Goal: find the biaxial strain in the (110) plane that gives LiNi2Sn (Heusler) an in-plane stress of 2.96 GPa, to within 0.30 GPa. Method: PET-OMAD-S in UPET. The setting is limited to a fixed set. It can take -2, -1, +1 and +2 %, and nothing in between.

Starting at +1 % gives 1.89 GPa.
We try +2 % next, because the value is too low and more stretching needs more tensile stress. The run gives 3.61 GPa.
The search ends without a match. The target of 2.96 GPa falls between the results for +1 % and +2 %. These are neighbouring settings, but both miss the tolerance. We report +2 %, which gives 3.61 GPa. Linear interpolation puts the target near +1.6 %.